## Tuning the density of TaW2MoSe8 (Pmm2) by varying the biaxial strain in the (010) plane

Using VASP 6.6.1 with PBE+D3(BJ), we search for the biaxial strain in the (010) plane at which the density of TaW2MoSe8 (Pmm2) equals 8.639 g/cm³ within 0.020 g/cm³. Calculations can only be run at the following settings: -1, 0, +1 and +2 %.

Starting at 0 %, we obtain 8.775 g/cm³. The value so far is too high. Since stretching a crystal usually lowers its density, the next setting should be +1 %, which gives 8.632 g/cm³. That is within the tolerance, so the search finishes after two runs. For exactly 8.639 g/cm³, interpolation between the runs gives about +0.95 %.